For Zr2HfGeO8 (I-4), the biaxial strain in the (001) plane giving a minimum direct gap of 4.109 eV (within 0.010 eV) is determined by PBEsol calculations in CP2K 2026.2. Runs can be made at -1, -0.5, 0, +0.5 and +1 % and at no other settings.

Starting at -0.5 %, the result is 4.297 eV. This is too high, and one run does not show which way to go. A second run at +0.5 % gives 4.173 eV.

A straight line through the last two runs reaches the target at about +1.02 %. The nearest available setting, +1 %, gives 4.106 eV. This satisfies the target within tolerance, and the search ends.